The volume per atom of crystals of three elements: picking a crystal that meets a target

Here is a search problem. Which of these 17 crystals of three elements has a volume per atom of 25.503 Å³ to within 0.600 Å³? We answer it with MACE at the MACE-MPA-0 level, one candidate after another.

We already know the mean atomic mass of every candidate, as listed below.

```
candidate  structure  mean atomic mass (u)
LaMg2Mn       P4/mmm                 60.61
CdSeO3          Pnma                 47.88
PdPt3Te8         R-3                142.71
La4Se3N2        Pnnm                 91.17
B3AsP2          P3m1                 28.22
NiAuO2          R-3m                 71.92
InCu6Sn        P-6m2                 76.85
ZrSi3C4         P3m1                 27.94
Al2In3Sb5         C2                100.72
Mn3AlCo4       Im-3m                 53.44
Sc5PN4          I4/m                 31.18
Li3Ga2Ag3      P-6m2                 60.48
Yb4SO3         Pm-3m                 96.53
ScNbO4        P2_1/c                 33.64
Ga2InAs3        Imm2                 79.84
NbW3C4          Imm2                 86.56
AlIn3N4         P3m1                 53.43
```

For crystals of three elements, earlier results show the mean atomic mass and the volume per atom mostly rising together, so a higher mean atomic mass suggests a larger volume per atom. That guides our choice.

As a first try we take ScNbO4. The calculated volume per atom is 11.264 Å³. Since the result is too low, Yb4SO3 comes next. Its mean atomic mass of 96.53 u is higher. The calculation gives 15.790 Å³. This is too low, so a crystal with a higher mean atomic mass is chosen next: PdPt3Te8, with a mean atomic mass of 142.71 u. It gives 25.156 Å³. This crystal fits the target, and the search is done.